### Matching a target elastic constant C33 in YB2 (P6/mmm) by varying the share of Y replaced by Sc

The elastic constant C33 of YB2 (P6/mmm) is to be brought to 369 GPa, within 2 GPa. The required share of Y replaced by Sc is found by runs with PBEsol, done in VASP. Calculations can be carried out at 0, 25, 75 and 100 %, and at no other settings.

At 0 %, a first value of 348 GPa is obtained. Too low a value was returned by the first run. That run had been made at an extreme setting. For this reason the remaining candidates all lie on one side, and 25 % is taken next. The result is 350 GPa. The last step went the right way, but not far enough. So 100 % is tried, further on. It gives 389 GPa. The target is placed at about 62 % by a straight line through the last two runs. The run at 75 %, the nearest setting, gives 370 GPa. With this, the tolerance is met after four runs. No further runs are made.